This brief looks for the pressure at which Al3Ga3Bi2Sb3As (Cm) has a lattice parameter c of 7.4475 Å, to within 0.0100 Å. The calculations use PET-MAD-S 1.6 and are run with UPET. For reference, the available settings are 0, 1.5, 3, 4.5 and 6 GPa, and no others.

The first run, at 0 GPa, gives 7.5160 Å. The value so far is too high. Since pressure usually shortens the lattice parameters, the next run moves to 1.5 GPa, which gives 7.4451 Å.

The value is now close enough to 7.4475 Å, and the search ends after two runs. By interpolation, the value would equal 7.4475 Å at about 1.45 GPa.